The question for this part of the work was which of 10 crystals of two elements reaches a band gap of 1.09 eV, within 0.20 eV. We answered it with G0W0@PBEsol calculations in VASP, one candidate after another. We took the crystal structures as relaxed earlier with r2SCAN+D3(BJ).

The mean atomic mass of every candidate is already known and is listed in the table below.

\begin{tabular}{lrr}
\hline
candidate & structure & mean atomic mass (u) \\
\hline
MgI2 & CdI2 type & 92.70 \\
BiBr & C2/m & 144.44 \\
HfS2 & CdI2 type & 80.87 \\
SiSe2 & Ibam & 62.01 \\
BrF3 & Cmc2\_1 & 34.22 \\
SnSe2 & Ibam & 92.22 \\
SiS2 & CdI2 type & 30.74 \\
HfSe2 & CdI2 type & 112.14 \\
GaSe & R3m & 74.35 \\
GaSe & P-6m2 & 74.35 \\
\hline
\end{tabular}

Among crystals of two elements, a higher mean atomic mass has generally gone together with a smaller band gap in earlier results, so the search was steered accordingly. We began with HfS2 and obtained a band gap of 1.89 eV. This is too high, so we turned next to a crystal with a higher mean atomic mass, namely MgI2, whose mean atomic mass is 92.70 u. It gave 5.16 eV. The calculation for MgI2 did not follow the rule of thumb and led away from the target, so the mean atomic mass cannot be the whole story. We pressed on with the remaining candidates. Since the value lay above the target, the next candidate was BiBr, which has a higher mean atomic mass of 144.44 u, and its calculation returned 1.25 eV. This brought the search to an end after three runs: BiBr gives 1.25 eV, as close to 1.09 eV as required.